I wanted to know at which share of Se replaced by S the lattice parameter b of Ga2AgAsSe2 (I-4m2) would come to 5.505 Å, within 0.008 Å. This was worked out with WC calculations in SIESTA 5.4.2. We were able to run the calculations at 0, 25, 50, 75 and 100 % and at no other settings.

I started at 75 %, which gave 5.547 Å. The value was above the target. Since one run could not show the direction, a second run was made at 100 %, which gave 5.507 Å. This was within the tolerance of the target, so the search ended.